Among 15 crystals of space group P-3m1, we seek one with a Fermi velocity of 7.98 ×10⁵ m/s ± 0.30 ×10⁵ m/s, computing candidates in turn with LDA using SIESTA.

Already known for all candidates is the mean atomic mass, shown below.

| candidate | mean atomic mass (u) |
|---|---|
| PtSb2 | 146.20 |
| AlMoN2 | 37.74 |
| PtPb2 | 203.16 |
| NbMoN2 | 54.22 |
| WMo2 | 125.25 |
| TiVN2 | 31.71 |
| TaMoN2 | 76.23 |
| NiRh2 | 88.17 |
| TaVN2 | 64.98 |
| SiSn | 73.40 |
| TiAl | 37.42 |
| VMoN2 | 43.73 |
| VWN2 | 65.70 |
| HfMoN2 | 75.61 |
| InCu2Ag | 87.45 |

The choice is guided by earlier results for crystals of space group P-3m1: those with a higher mean atomic mass mostly have a higher Fermi velocity.

For TaMoN2, the first candidate, the Fermi velocity is 6.37 ×10⁵ m/s. The result falls short of the target. Next is NiRh2, with a higher mean atomic mass of 88.17 u, which yields 3.40 ×10⁵ m/s. The result of NiRh2 moved away from the target, against the rule of thumb, so the mean atomic mass is not all that counts. The search continues. Since the value lies below the target, we turn to PtSb2, whose mean atomic mass is higher at 146.20 u. It gives 10.12 ×10⁵ m/s. Joining the last two results by a straight line gives a mean atomic mass of about 127.72 u for the target. WMo2, with 125.25 u, is nearest and gives 7.77 ×10⁵ m/s. The search stops here: this is the crystal sought.